# The pressure at which InI (Cmcm) reaches a target lattice parameter c

This section describes how I searched for the pressure at which the lattice parameter c of InI (Cmcm) equals 4.5447 Å within 0.0200 Å, with calculations at the r2SCAN level in GPAW 26.7.0. Only 0, 1.5, 3 and 6 GPa can be used as settings.

Starting at 0 GPa, I obtain 4.7929 Å.

At this point the result was too high. It is known that pressure usually shortens the lattice parameters, so the next run used 3 GPa and gave 4.5406 Å.

That is close enough to the target of 4.5447 Å, and no further runs were needed.